## Finding the share of Pt replaced by Pd that gives Pt (fcc) the wanted mean nearest-neighbour distance

This entry tracks the search for the share of Pt replaced by Pd that brings the mean nearest-neighbour distance of Pt (fcc) to 2.8057 Å, within 0.0010 Å, using PBE calculations in VASP 6.6.1. Runs exist for 0, 25, 50, 75 and 100 % and for no other settings.

We start at 50 %, which gives 2.7912 Å.
This is too low. A single run can't tell us which way to move, so the next run is at 0 %, giving 2.8057 Å.
That counts as a match for the target, and the search ends here after two runs.